The share of N replaced by C at which Ta5NbN3 (Cm) reaches the wanted lattice parameter a

The lattice parameter a of Ta5NbN3 (Cm) should come to 5.28 Å, within 0.01 Å. I searched for the share of N replaced by C that does this, using r2SCAN in the unnamed plane-wave code. We can only run it at 0, 33.3, 66.7 and 100 %.

First I tried 33.3 %. The result was 5.32 Å. That is too high. One run doesn't tell which way to go, so I ran a second one at 66.7 %. It gave 5.37 Å.

A straight line through the last two runs reaches the target at about 7 %. The nearest available setting is 0 %. It gave 5.28 Å. This lies within the tolerance of the target. The search took three runs.